Candidates for a given band gap from films that contain niobium

We look for a crystal among 9 films that contain niobium whose band gap is 3.1 eV, to within 0.1 eV. Each candidate is calculated in turn, using r2SCAN+D3(BJ)-ATM in the unnamed code. The table below gives the mean nearest-neighbour distance of each candidate, taken from earlier calculations.

| candidate | crystal structure | film | mean nearest-neighbour distance (Å) |
|---|---|---|---|
| NbS(10-10) | NiAs type | 11.3 Å | 2.445 |
| Ta5Nb(100) | P2/m | 8.5 Å | 2.700 |
| Nb2AsP(010) | Imm2 | 8.5 Å | 2.516 |
| NbN(110) | I4_1md | 17.5 Å | 2.178 |
| Nb2Se3(010) | P2_1/m | 5.2 Å | 2.522 |
| Na2Nb2SeO5(10-11) | – | 9 Å, Se at the surface | 2.029 |
| Sc2TaNbO8(010) | Cmmm | 10.4 Å | 1.971 |
| NbGaO4(001) | P2/c | 9.9 Å | 1.883 |
| YNbO4(010) | C2/c | 10.9 Å | 1.928 |

Within films that contain niobium, the mean nearest-neighbour distances and band gaps from earlier results mostly move in opposite directions. A larger mean nearest-neighbour distance thus points to a smaller band gap. This guides which candidate is tried next. The calculation for Na2Nb2SeO5(10-11) comes first. It yields 2.8 eV. This is too low. A crystal with a smaller mean nearest-neighbour distance is next: Sc2TaNbO8(010), with 1.971 Å. It gives 2.5 eV. The result for Sc2TaNbO8(010) runs against the rule. Clearly mean nearest-neighbour distance is not the only factor. A smaller mean nearest-neighbour distance is needed after this low result, and NbGaO4(001), at 1.883 Å, is calculated next, giving 3.1 eV. This crystal fulfils the target of 3.1 eV. The search is complete.